### Setting biaxial strain in the (010) plane so that Ca3SbP (Pmm2) has the wanted density

PBEsol calculations in VASP 6.6.1 are used to find the biaxial strain in the (010) plane at which Ca3SbP (Pmm2) has a density of 2.720 g/cm³, to within 0.004 g/cm³. Only the settings -2.25, -1.5, -0.75 and 0 % are open for runs.

The first run, at 0 %, gives 2.692 g/cm³. The last result is too low, and stretching a crystal usually lowers its density. The next run therefore uses −1.5 % and gives 2.750 g/cm³. On a straight line through the last two runs, the target falls at about −0.72 %. The run at −0.75 %, closest to that, gives 2.720 g/cm³. This is within the tolerance, so the search ends.